**Target band gap within crystals that contain zinc**

Among 8 crystals that contain zinc, one with a band gap of 0.6 eV is sought. The tolerance is 0.1 eV. Calculations run one by one with Quantum ESPRESSO and PBEsol+D3(BJ). Relaxation of the structures was done separately, with PBEsol. The candidates and their known mean atomic masses are listed below.

| candidate | structure | mean atomic mass (u) |
|---|---|---|
| ZnCdTeSe | P3m1 | 96 |
| Zn3SeS2 | P3m1 | 57 |
| ZnS | zinc blende | 49 |
| CaZnC2O6 | R-3 | 23 |
| HgZnTe2 | P4/mmm | 130 |
| MgZn3S4 | P3m1 | 44 |
| MgZn2O3 | Cmc2_1 | 34 |
| ZnCdO2 | P3m1 | 52 |

The choice of candidate follows a rule for crystals that contain zinc. In earlier results, a higher mean atomic mass mostly came with a smaller band gap.

For HgZnTe2, the first candidate, the band gap is 0.0 eV.

The target is higher. Hence ZnCdTeSe is tried, whose mean atomic mass is lower at 96 u. Its value is 0.6 eV.

This is the crystal sought. The search stops after two runs.